# A crystal with a given density among crystals of space group P3m1 that contain tin

Which of 13 crystals of space group P3m1 that contain tin has a density of 8.336 g/cm³, within 0.200 g/cm³? The density is calculated one candidate at a time with PBEsol in GPAW.

We already have the mean atomic mass for every candidate, as follows.

| candidate | mean atomic mass (u) |
|---|---|
| Ge3Sn2C | 78 |
| SiSnPbC | 92 |
| InNiAuSn | 122 |
| Si5GeSn2 | 56 |
| Si11Sn | 36 |
| Si3SnO8 | 28 |
| Ge2SnSe3 | 83 |
| HfGeSnC | 95 |
| InNiPdSn | 100 |
| ZrVSnC | 68 |
| HfTiSn2O8 | 49 |
| CdSnS2 | 74 |
| Sn2SeS | 87 |

Earlier data on crystals of space group P3m1 that contain tin show a trend. A higher mean atomic mass mostly comes with a higher density.

First candidate: HfTiSn2O8. Result: 2.927 g/cm³.

To bring the value up, a crystal with a higher mean atomic mass is chosen. This is InNiPdSn (100 u), which gives 8.457 g/cm³.

This crystal is the one that was looked for.